**A computational search of crystals that contain calcium for a specified formation energy**

Using PBE in SIESTA 5.4.2, we calculate the formation energy of 12 crystals that contain calcium in sequence until one reaches -1.587 eV/atom within 0.100 eV/atom. Each candidate's mean atomic mass, known in advance, is given in the table.

```
candidate,mean atomic mass (u)
SrCaTi2O6 (Fm-3m),31.9
Ca2MgP2O8 (R-3m),22.6
BaCaZr2O6 (I-42m),45.6
CaFeCoSb2 (I-4m2),79.7
SrCaMn2Bi4 (P4mm),134.2
CaZnO2 (P3m1),34.4
CaRu2SnO6 (R32),45.7
CaNi2Si2 (I4/mmm),42.7
CaSi (Cmcm),34.1
SrCaZr2O6 (P4/mmm),40.6
CaCo2Ge2 (I4/mmm),60.6
Ca2HfNbO6 (P4/mmm),44.8
```

Prior data on crystals that contain calcium link a higher mean atomic mass with a higher formation energy in most cases. This relation directs the search.

The search begins with Ca2MgP2O8. Its calculated formation energy is -2.639 eV/atom. Since the value lies below the target, we choose CaRu2SnO6, a crystal with a higher mean atomic mass (45.7 u). It returns -1.529 eV/atom. This is the crystal sought, and the search ends after two runs.